The question here is at which strain along [11-20] under uniaxial stress the volume per atom of ZnPtF6 (R-3) reaches 12.23 Å³, within 0.01 Å³. I answered it with WC calculations in SIESTA. Keep in mind that we can run it at -1, -0.5, 0, +0.5 and +1 %, and at no other setting.

At 0 %, the first calculation gave 12.27 Å³. Up to now the value is too high. It is known that stretching a crystal usually gives it more volume. Following that, the search moves on to −1 %, where the result is 12.20 Å³. A linear estimate from the last two runs gives about −0.57 %. The next run was therefore at −0.5 %, the nearest available setting, with a result of 12.23 Å³. That meets the target within the tolerance, so there was no need to go further. In all, the search used three runs.